Among 10 sheets that contain chlorine, I wanted to find one with an ionisation energy of 6.88 eV, allowing 0.04 eV. Rather than calculating all of them, I computed the ionisation energy with r2SCAN+rVV10 in VASP for one candidate after another. The table below gives the band gap for each candidate, as obtained in earlier calculations.

| candidate | form | band gap (eV) |
|---|---|---|
| Mg3ICl5 | single layer | 5.819 |
| ScTeCl | single layer | 2.295 |
| Sc2CCl2 | single layer | 1.164 |
| Bi2BrClO2 | single layer | 2.960 |
| GaTeCl | single layer | 2.689 |
| ZrNCl | single layer | 2.197 |
| CrCl3 | single layer | 2.530 |
| CrClO | single layer | 1.547 |
| CdCl2 | 3 layers | 4.308 |
| CoCl2 | 3 layers | 1.494 |

My choice is guided by earlier results for sheets that contain chlorine, in which those with a larger band gap mostly also show a higher ionisation energy.

The first candidate is ScTeCl, with an ionisation energy of 7.26 eV. The result is above the target. Moving to a smaller band gap, I took CoCl2, at 1.494 eV, which gives 6.90 eV. With 6.90 eV, CoCl2 lies within the tolerance of the target, and the search ends after two runs.